At which pressure does the lattice parameter a of HfMoO5 (I4mm) reach 5.2305 Å, within 0.0008 Å? Calculations with PBEsol in the unnamed plane-wave code answer this. For this question the available settings are 0, 2.5, 5 and 7.5 GPa. No other values can be computed.

At 0 GPa, the first run yields 5.2578 Å. Here the value is too high, and pressure usually shortens the lattice parameters. This points to 2.5 GPa as the next setting, which yields 5.2428 Å. Following a straight line through the last two runs, the target lies near 4.6 GPa. The next run uses 5 GPa, the nearest setting, and gives 5.2329 Å. Moving on in the same direction, the next run at 7.5 GPa gives 5.2310 Å. This meets the target of 5.2305 Å within the tolerance, and no further runs are needed.